This section identifies which of 11 crystals of space group P-6m2 reaches a transverse speed of sound of 4.59 km/s to within 0.08 km/s. Each candidate is calculated in turn with r2SCAN in the unnamed plane-wave code.

For each candidate, the mean atomic mass is available in advance, as listed below.

```
candidate  mean atomic mass (u)
TiNbN2                    42.20
TaNbN2                    75.47
Ag2AuSn                  132.85
VMo3N4                    49.35
NbMo2CN2                  54.14
NbMo3N4                   54.60
ZrHfNb2N4                 63.94
TaMo3N4                   65.60
Ta4NbC5                   87.68
NbAlMoC                   56.96
Cr3Ge2                    60.25
```

Among crystals of space group P-6m2, a higher mean atomic mass mostly goes with a lower transverse speed of sound, according to earlier results. The search uses this trend. TaMo3N4 is calculated first and gives a transverse speed of sound of 4.70 km/s. The value is too high. We therefore turn to TaNbN2, whose mean atomic mass is higher at 75.47 u, and obtain 4.59 km/s. It is the crystal that was looked for, and the search ends here.